### Finding a wanted band gap among crystals that contain tin

Among 14 crystals that contain tin, you look for a band gap of 3.566 eV, with a tolerance of 0.200 eV. The calculations run one by one in the unnamed plane-wave code with HSE06. All calculations use geometries relaxed beforehand with r2SCAN.

The table gives the mean atomic mass, already known, for every candidate.

```
candidate              mean atomic mass (u)
Cu2HgSnSe4 (I-42m)                     95.3
Ag2SnTe3 (Cmc2_1)                     119.5
Ge3SnO8 (Pmmm)                         38.7
Zr6AlSnC2 (Fm-3m)                      71.7
La3SnO (Pm-3m)                        110.3
Si3SnO8 (Cmmm)                         27.6
NiSnSb (half-Heusler)                  99.7
AuRhSn2 (P-3m1)                       134.3
HgSnPb2Te4 (P2/m)                     155.5
Ba2TiSnO6 (P4/mmm)                     53.7
TiSnO4 (I4_1md)                        38.4
CdAg2SnTe4 (I-42m)                    119.7
SiSn2PbO8 (Cmmm)                       50.1
Sc2SnTe (I-42d)                        84.1
```

For crystals that contain tin, previous calculations show that mean atomic mass and band gap mostly move in opposite directions. A higher mean atomic mass thus points to a smaller band gap, and we choose accordingly.

You start with Sc2SnTe, which gives 0.824 eV. Since the value falls short of the target, Si3SnO8 comes next, with a lower mean atomic mass of 27.6 u. It gives 5.515 eV. A linear estimate from the last two results points to a mean atomic mass near 51.1 u. The closest remaining candidate is SiSn2PbO8 (50.1 u), which yields 1.963 eV. Joining the last two results by a straight line, you expect the target at a mean atomic mass of about 39.9 u. You pick Ge3SnO8, at 38.7 u, and get 3.129 eV. A straight line through the last two results puts the target at a mean atomic mass of about 34.4 u. Of the candidates left, TiSnO4 comes nearest with 38.4 u, and it gives 3.434 eV. The value is close enough to 3.566 eV, so this crystal is the answer.